## The biaxial strain in the (001) plane at which IrMoO5 (Amm2) reaches a given volume per atom

This part of the data set asks at which biaxial strain in the (001) plane the volume per atom of IrMoO5 (Amm2) reaches 12.4 Å³, within 0.1 Å³. The answer comes from calculations with LDA in SIESTA. The settings covered by the runs are -2.4, -1.2, 0, +1.2 and +2.4 %. No other settings can be checked with this data.

The search starts at 0 %, where the result is 12.7 Å³. We know that stretching a crystal usually gives it more volume. With the value so far too high, the next run is placed at -2.4 %. It gives 12.2 Å³. A linear estimate from the last two runs gives about -1.4 %. The next run is therefore at -1.2 %, the nearest available setting, and the result is 12.4 Å³. That lies close enough to the target of 12.4 Å³, so no further runs are needed.